For Ni3IrSi2Ge2 (Pm), the density is to be brought to 8.47 g/cm³, within 0.01 g/cm³, by choosing the biaxial strain in the (001) plane. Calculations with revPBE in VASP at different settings settle the question. Here the available settings are 0, +1, +2 and +3 %, and results exist for no others.

Starting at 0 %, the result is 8.55 g/cm³. We know that stretching a crystal usually lowers its density. With the value so far too high, this tells us to continue with +2 %, and that run yields 8.39 g/cm³. Taking the last two runs as points on a straight line puts the target at roughly +1.0 %. Running at +1 %, as near to that as the settings allow, gives 8.47 g/cm³. That is close enough to the target, and the search is complete after three runs.

The following table gathers the runs from the steps above, kept in the sequence in which they were made.

| strain (%) | density (g/cm³) |
|---|---|
| 0 | 8.55 |
| 2 | 8.39 |
| 1 | 8.47 |